This search goes through 11 films with (110) faces one at a time, calculating the ionisation energy with optB88-vdW in SIESTA 5.4.2, until one reaches 2.8 eV within 0.2 eV. All structures were relaxed with PBE before these calculations.

The band gap of each candidate is already known from earlier calculations:

| candidate | crystal structure | film | band gap (eV) |
|---|---|---|---|
| SiO2(110) | I-4 | 18.8 Å | 3.89 |
| MgHfN2(110) | I-42d | 3.4 Å | 1.39 |
| In2AsP(110) | I-42d | 4.3 Å | 1.74 |
| HgTe(110) | zinc blende | 7.1 Å | 1.01 |
| YNbO4(110) | C2/c | 4.8 Å | 3.74 |
| SiC(110) | zinc blende | 4.6 Å, H-capped | 2.89 |
| ScAuGe(110) | half-Heusler | 4.4 Å | 0.40 |
| SiGeO4(110) | C222_1 | 15.2 Å | 4.02 |
| TiPtSi(110) | half-Heusler | 10.4 Å | 0.16 |
| LiGaS2(110) | I-42d | 6.0 Å | 2.70 |
| Ca3BN3(110) | P4/mmm | 10.1 Å | 0.90 |

For films with (110) faces, earlier results show that a larger band gap mostly goes with a higher ionisation energy. The choice of candidate follows this.

The search starts with YNbO4(110), giving 6.3 eV.

That is too high, so next is a crystal with a smaller band gap: Ca3BN3(110), at 0.90 eV. It gives 2.7 eV.

This is the crystal sought, so the search ends here.